# Finding a crystal with a given mean nearest-neighbour distance among crystals that contain cadmium

The aim was to find, among 12 crystals that contain cadmium, a crystal with a mean nearest-neighbour distance of 2.885 Å within 0.030 Å. Calculations used PBE+D3(BJ) in VASP, one candidate after another. Below, the candidates are listed with their known mean atomic mass.

| candidate | structure | mean atomic mass (u) |
|---|---|---|
| CdHgBr4 | P-4m2 | 105 |
| CdSnO2 | I4mm | 66 |
| MgCd3Se2S2 | Amm2 | 73 |
| Cd2I3Cl | R-3m | 107 |
| Cd3As2 | Pn-3m | 97 |
| ZnCdSn2O4 | Pmm2 | 60 |
| CdHgPF | P-6m2 | 91 |
| CdSn5O6 | P4mm | 67 |
| ZnBe2CdTe2Se2 | Cm | 76 |
| CdGeS3 | R3m | 56 |
| Ga2CdSnO6 | P-3m1 | 47 |
| CdH2O2 | P3m1 | 29 |

Among crystals that contain cadmium, a higher mean atomic mass mostly goes with a larger mean nearest-neighbour distance, according to earlier results. This trend guided the search.

We began with CdHgBr4, which gives 2.649 Å.

The value is too low. The next candidate, Cd2I3Cl, has a higher mean atomic mass of 107 u and gives 2.877 Å.

This is the crystal that was sought.